Which of 11 crystals that contain lead has a shear modulus of 28.0 GPa, within 0.6 GPa? The shear modulus is calculated with PET-OMAD-S in UPET 0.3.1, one candidate at a time. From previous calculations, the volume per atom of every candidate is known. The table lists them.

\begin{tabular}{lr}
\hline
candidate & volume per atom (Å³) \\
\hline
CdAg5Pb2 (Pmm2) & 20.176 \\
GeSnPb4 (P3m1) & 36.894 \\
Si4GeSn2PbC4 (Cm) & 16.931 \\
SrMo2PbO8 (I-4) & 14.545 \\
La3PbTe4 (Pm-3m) & 32.850 \\
Pb3Te2S (P-3m1) & 30.704 \\
Pb8Te7Se (Fmm2) & 33.281 \\
Ge5Sn2Pb3 (R3m) & 30.417 \\
Cd2SnPbS4 (Cmmm) & 22.131 \\
Pb2TeSe (P4/mmm) & 31.117 \\
Cd2Pb6Se5S3 (Pm) & 25.769 \\
\hline
\end{tabular}

The choice is guided by a trend seen earlier for crystals that contain lead: those with a larger volume per atom tend to have a lower shear modulus.

We start with CdAg5Pb2. Its shear modulus comes out at 17.8 GPa.

Since the value falls short, we turn to SrMo2PbO8, with a smaller volume per atom of 14.545 Å³. The result is 28.2 GPa.

That is a match, which ends the search after two runs.